**Finding the pressure that gives GaN (wurtzite) a set density**

At which pressure does the density of GaN (wurtzite) come to 6.231 g/cm³? We accept results within 0.020 g/cm³. The calculations use PET-MAD-S 1.6 in UPET. Only the following settings are possible for the runs: 0, 4, 8 and 12 GPa.

At 12 GPa, the first run gives 6.468 g/cm³.

The result was too high, so the setting had to change. From physics, pressure raises the density. This points to 4 GPa, which gave 6.239 g/cm³. This is within the tolerance of the target, so the search ends.